We determine at what thickness of a film with (010) faces the surface energy of B2AsN (Cm) comes to −0.468 J/m² within a tolerance of 0.040 J/m². The calculations are carried out with PBE in VASP. Within the present set of calculations, the setting can take only the values 4.2, 5.6, 7 and 8.4 Å, and values in between are not accessible.

The first run, at 4.2 Å, gives 0.382 J/m². With the first run placed at the outermost setting and its result above the target, every remaining candidate lies on one side. The next step is 7 Å, and it gives −0.352 J/m². The last step went in the right direction but not far enough, so we continue further to 8.4 Å, which gives −0.489 J/m². The target of −0.468 J/m² is thus met within the tolerance, which concludes the search.